## Searching crystals that contain indium for a target bulk modulus

Target: a bulk modulus of 117 GPa, within 4 GPa. The candidates are 9 crystals that contain indium. Their bulk modulus is calculated one by one with HSE06 in the unnamed plane-wave code. The mean nearest-neighbour distance of every candidate is known from earlier calculations. It is listed below.

```
candidate         mean nearest-neighbour distance (Å)
Y3Mg2In (P-3m1)                                  3.21
AlIn3Se4 (Pm-3m)                                 2.88
In4Bi3Sb (I4mm)                                  3.05
V2In (I4/mmm)                                    2.61
Al5InAs6 (C222)                                  2.47
InAuPd2 (P4/mmm)                                 2.84
Al5InP6 (C222)                                   2.39
KInSe2 (R-3m)                                    2.92
Ti2In (P6_3/mmc)                                 2.76
```

The candidates are crystals that contain indium. For such crystals that contain indium, earlier results link a larger mean nearest-neighbour distance with a lower bulk modulus in most cases. The choice relies on this link.

First candidate: AlIn3Se4. The calculation gives 61 GPa. Too low. The next pick is V2In, whose mean nearest-neighbour distance is smaller, at 2.61 Å. The result is 149 GPa. The last two results define a straight line. It reaches the target at a mean nearest-neighbour distance of roughly 2.71 Å. Ti2In, at 2.76 Å, is the nearest remaining crystal. It yields 119 GPa. That is the crystal looked for. No further candidates are needed.